We look for the pressure that gives ZnSO4 (F-43m) a minimum direct gap of 4.726 eV, within 0.030 eV, using vdW-DF-cx calculations in Quantum ESPRESSO. The available runs cover 0, 1.5, 3, 4.5 and 6 GPa and nothing in between.

At 0 GPa, the first calculation yields 4.284 eV.

With the first run at an extreme setting already falling short, the search can move in one direction only. It continues with 1.5 GPa and obtains 4.448 eV.

A straight line through the last two runs reaches the target at about 4.0 GPa. The nearest available setting is 4.5 GPa, which gives 4.719 eV.

The value meets the target of 4.726 eV within the tolerance. The search is complete after three runs.